## Search among crystals that contain vanadium for a given volume per atom

Among 10 crystals that contain vanadium, a crystal with a volume per atom of 13.565 Å³ is sought, within a tolerance of 0.200 Å³. Each candidate is calculated in turn, with PBEsol in SIESTA.

The mean atomic mass is already known for every candidate and is listed below.

| candidate | mean atomic mass (u) |
|---|---|
| VCu3S4 (P-43m) | 46 |
| V2O5 (Pbam) | 26 |
| VOF (P2_1/c) | 29 |
| HfTiV2O8 (P2) | 38 |
| HfTiV2Si4 (Pm) | 55 |
| ZrTi2VSi4 (Pmmm) | 44 |
| VMoO5 (I4mm) | 32 |
| TiVSi2 (P2_1/m) | 39 |
| TaNb2VO8 (Cmmm) | 45 |
| VO2 (I4_1/amd) | 28 |

Among crystals that contain vanadium, a higher mean atomic mass has in earlier results mostly gone with a larger volume per atom, and the selection is made accordingly. The first calculation, for ZrTi2VSi4, yielded 14.681 Å³. As the value is too high, the search moved to a lower mean atomic mass, choosing HfTiV2O8 (38 u). The calculation gave 11.628 Å³. As the value is too low, the search moved to a higher mean atomic mass, choosing TiVSi2 (39 u). The calculation gave 13.741 Å³. The result matches the target of 13.565 Å³, so this is the crystal that was looked for. The search took three runs.